## Searching crystals that contain calcium for a target density

Out of 15 crystals that contain calcium, we want one whose density comes to 4.345 g/cm³, with a tolerance of 0.200 g/cm³. The density is computed with PET-OMAD-S in UPET 0.3.1, one candidate after another. The table below lists the mean atomic mass of each candidate, which is already known.

| candidate | structure | mean atomic mass (u) |
|---|---|---|
| CaN2 | I4/mmm | 23 |
| CaGaPt | Pnma | 102 |
| Ca2CdPd2 | Immm | 81 |
| CaPb3 | Cu3Au type | 165 |
| CaAl2Ge2 | P-3m1 | 48 |
| Sr2CaTe3 | P-3m1 | 100 |
| SrCaCu4Si4 | Cmmm | 49 |
| CaBe2P2 | P-3m1 | 24 |
| CaAl2C2 | P-3m1 | 24 |
| SrCa2 | C2/c | 56 |
| Ca2Bi | I4/mmm | 96 |
| CaHf2W2S6 | P4/mmm | 87 |
| Ca2HN | P-3m1 | 24 |
| CaTi2SnS6 | P4/mmm | 45 |
| CaZn3Se4 | Amm2 | 69 |

Earlier results for crystals that contain calcium show that those with a higher mean atomic mass mostly have a higher density. We use this to guide the choice.

We start with CaN2, which gives 3.051 g/cm³. To bring the result up, we choose CaTi2SnS6, whose mean atomic mass of 45 u is higher. Its result is 3.617 g/cm³. Fitting a straight line to the last two results gives a mean atomic mass of about 73 u. The best match left is CaZn3Se4 (69 u), which comes out at 4.361 g/cm³. That matches the target within the tolerance, and the search ends with this crystal.